# Finding the pressure at which PtSe2 (CdI2 type) reaches a given Fermi velocity

We want to find the pressure that brings the Fermi velocity of PtSe2 (CdI2 type) to 4.810 ×10⁵ m/s, with a tolerance of 0.010 ×10⁵ m/s, using LDA calculations in Elk 10.4.9. We start from structures that had already been relaxed with PBE+D3(BJ). We are restricted to the settings 0, 0.5, 1 and 2 GPa, and no other runs can be performed.

At 0 GPa, the starting point, the result is 4.733 ×10⁵ m/s.

The value from the first run, made at an extreme setting, is too low. Because no setting lies further out on that side, the search must turn toward the others, and the next run, with 0.5 GPa, gives 4.806 ×10⁵ m/s.

Since this is close enough to the target of 4.810 ×10⁵ m/s, no further runs are needed.